### Setting biaxial strain in the (0001) plane to reach a chosen isotopically pure lattice thermal conductivity at 300 K in NaScO2 (R-3m)

The aim is to find the biaxial strain in the (0001) plane at which NaScO2 (R-3m) attains an isotopically pure lattice thermal conductivity at 300 K of 8.65 W/(m K) (tolerance 0.20 W/(m K)). Calculations with PBEsol in Quantum ESPRESSO are used to answer this. The admissible settings are limited to -1, 0, +1 and +2 %.

The run at 0 % returns 11.69 W/(m K). This is too high. As a single run does not show which direction to take, a second run is made at +2 %. It gives 8.68 W/(m K). The value is sufficiently close to the target of 8.65 W/(m K), and the search is complete after two runs.